Search among crystals with the half-Heusler structure that contain silicon for a target elastic constant C44

Which of 14 crystals with the half-Heusler structure that contain silicon has an elastic constant C44 of 18 GPa, within 3 GPa? The elastic constant C44 is calculated for one candidate at a time with PET-OMat-S in UPET. Candidates and their formation energy, from prior calculations:

\begin{tabular}{lr}
\hline
candidate & formation energy (eV/atom) \\
\hline
VCoSi & -0.54 \\
RuWSi & -0.14 \\
MnAuSi & 0.05 \\
GaCuSi & 0.11 \\
TaNiSi & -0.33 \\
NiSiGe & -0.23 \\
WMoSi & 0.54 \\
VNiSi & -0.36 \\
HfVSi & 0.38 \\
VFeSi & -0.33 \\
CoMoSi & -0.20 \\
TaIrSi & -0.71 \\
HfNiSi & -0.81 \\
PdPtSi & -0.69 \\
\hline
\end{tabular}

In earlier results for crystals with the half-Heusler structure that contain silicon, the elastic constant C44 is mostly lower when the formation energy is higher. This is used to choose the next candidate.

The first candidate is TaIrSi, with a calculated elastic constant C44 of 87 GPa.

Too high. The next choice is GaCuSi, whose formation energy is higher at 0.11 eV/atom. It yields 17 GPa.

This is the crystal that was looked for, after two runs.